Among 11 crystals that contain tantalum, a crystal with a formation energy of -0.4772 eV/atom, within 0.0400 eV/atom, was sought. Candidates were calculated one after another with rev-vdW-DF2 in CP2K 2026.2. Before the search, the mean nearest-neighbour distance of every candidate was available from earlier work, and these values were tabulated as follows.

```
candidate,structure,mean nearest-neighbour distance (Å)
HfTaSnTe6,P3m1,2.91
Li2TaNbS6,Pmc2_1,2.41
Ta3Si2Ge4,C222,2.63
HfTaSe4,P-6m2,2.65
TaPtSe4,P2/m,2.58
TiTaVSi3,Imm2,2.49
TaGaCd2Bi4,Pmm2,2.80
Hf2TaSi2Ge4,C222,2.68
Ta5WN6,Pmm2,2.21
TiTaSiGe,Pmmm,2.60
Ta3C2,P-3m1,2.17
```

Previous results for crystals that contain tantalum indicated that the mean nearest-neighbour distance and the formation energy mostly rose together, with a larger mean nearest-neighbour distance usually meaning a higher formation energy. This informed the selection.

The calculation for Ta5WN6, the first candidate, gave -1.2964 eV/atom. To bring the value up, the search moved to a larger mean nearest-neighbour distance: TaPtSe4, with 2.58 Å, gave -0.4775 eV/atom. With this result the crystal being looked for had been found, after two runs.